**HfSO (P2_13) and biaxial strain in the (001) plane: a step-by-step search for a wanted density**

Suppose we want the density of HfSO (P2_13) to be 8.330 g/cm³, within 0.010 g/cm³. At which biaxial strain in the (001) plane does this happen? We find out through calculations with PBEsol, run in VASP. Only -0.75, 0, +0.75 and +1.5 % are available as settings for the runs, and any answer must be chosen from among them.

We begin with a first run at -0.75 %, which gives 8.499 g/cm³. Since the result so far is too high and since stretching a crystal usually lowers its density, the sensible next step is +0.75 %. Running it gives 8.371 g/cm³. Using a straight line through the last two points, we estimate that the target lies at about +1.23 %. The run at +1.5 %, the nearest available setting, yields 8.307 g/cm³. The target 8.330 g/cm³ lies between the results for +0.75 % and +1.5 %, which are neighbouring settings, yet neither result falls within the tolerance. The closer of the two is +1.5 %, with 8.307 g/cm³. A straight line between the two results would reach the target at about +1.23 %.